At what biaxial strain in the (001) plane is the band gap of NaMgAs (P4/nmm) equal to 3.113 eV, within 0.010 eV? We settle this with TASK calculations in GPAW. The structures used here had already been relaxed with PBEsol. In this set of calculations, runs are possible at -2, -1, 0, +1 and +2 % and nowhere in between.

The first run, at 0 %, gives 3.035 eV. Too low so far. A second run at -1 %, to learn the direction, gives 2.983 eV.

Wrong direction. Going to the other side, at +1 %, we get 3.087 eV. The direction was right, but we are not there yet. At +2 %, further on, we get 3.120 eV. That meets the target, so we stop after four runs.